This section determines the biaxial strain in the (010) plane at which TaNbCN (Pmm2) has a volume per atom of 11.72 Å³, within 0.03 Å³, using PET-OMat-S in UPET 0.3.1. Runs are restricted to -1.2, 0, +1.2 and +2.4 %, and no intermediate settings can be computed.

The first run, at -1.2 %, gives 11.14 Å³.

So far the value is too low. Since stretching a crystal usually gives it more volume, the next setting lies on the side that corrects this, and +1.2 % gives 11.52 Å³.

Drawing a straight line through the last two results puts the target near +2.5 %, so the next run is at +2.4 %. It gives 11.73 Å³.

With this, the search is complete after three runs.